Task: set the biaxial strain in the (110) plane so that the strain normal to the plane of GaMoAs (I4mm) is 0.3 %, within 0.1 %. Method: PET-OMAD-S. Program: UPET 0.3.1. The available settings are -1.6, -0.8, +0.8 and +1.6 %. No other setting can be run.

Start at +1.6 %. The run gives −0.5 %.

Result so far: too low. From physics, a crystal that is stretched in a plane usually gets thinner across it. The search therefore continues with +0.8 %, which gives −0.2 %.

Drawing a straight line through the last two results points to about −0.53 %. The next run is at −0.8 %, the nearest possible. It gives 0.2 %.

The target 0.3 % is met within the tolerance. The search ends here.